This section determines the biaxial strain in the (11-20) plane for which Sc2Zn2O5 (P6_3/mmc) attains a density of 4.506 g/cm³, to within 0.005 g/cm³, using MACE-MPA-0 calculations in MACE. The calculations are possible at the settings -2.25, -1.5, -0.75 and 0 % and at no others.

The first calculation, at 0 %, gives 4.411 g/cm³. So far the value is too low. Since stretching a crystal usually lowers its density, the next setting should lie on the side that corrects this, and -0.75 % was chosen. It gave 4.444 g/cm³. The last two runs define a straight line that crosses the target at about -2.16 %. Of the available settings, -2.25 % is closest, and it yields 4.509 g/cm³. With this result the target of 4.506 g/cm³ is met within the tolerance, and the search ends.